So we have 10 crystals that contain chlorine to pick from. Target elastic constant C33: 37.1 GPa, tolerance 3.0 GPa. Calculations are PET-OMat-S in UPET 0.3.1, one crystal at a time.

First, the mean nearest-neighbour distance of each candidate. These come from earlier calculations.

| candidate | structure | mean nearest-neighbour distance (Å) |
|---|---|---|
| Cs4NbBiCl12 | R-3m | 2.775 |
| Sc2TiS4Cl2 | I4/mmm | 2.427 |
| CsRbICl | P4mm | 3.448 |
| Li3BrCl2 | I4/mmm | 2.536 |
| Li5BrCl4 | I4/mmm | 2.535 |
| Na5BrCl4 | I4/mmm | 2.834 |
| Rb3BrCl2 | P-3m1 | 3.478 |
| Sr2SbCl | P3m1 | 3.079 |
| In3BrCl2 | P-6m2 | 3.249 |
| ScV2N2Cl | P-6m2 | 2.088 |

In crystals that contain chlorine, earlier results link the two the other way round. A larger mean nearest-neighbour distance mostly means a lower elastic constant C33. We let that steer the choice. The first run is Na5BrCl4, and it gives 43.9 GPa. The value is too high, so we move to a larger mean nearest-neighbour distance. We take Sr2SbCl (3.079 Å) and get 37.8 GPa. This crystal fits. The search ends here.